At which biaxial strain in the (0001) plane does the minimum optical phonon frequency of MoN (WC type) come to 310 cm⁻¹, within 1 cm⁻¹? Calculations with PET-MAD-S 1.6 in UPET 0.3.1 are used to answer this. Calculations are available only at the following settings: 0, +0.8, +1.6 and +2.4 %.

At 0 %, the first run yields 301 cm⁻¹. The first run used the extreme setting at one end of the available range, and its value was already too low. Only settings on one side of it could therefore raise the value, and the next run used +0.8 %, which gave 304 cm⁻¹. From a straight line through the two latest runs, the target lies at about +2.40 %. The nearest setting available is +2.4 %. It gives 314 cm⁻¹. Linear estimation from the last two runs places the target near +1.76 %. The closest available setting, +1.6 %, gives 309 cm⁻¹. This meets the target within the tolerance. In total, four runs were needed.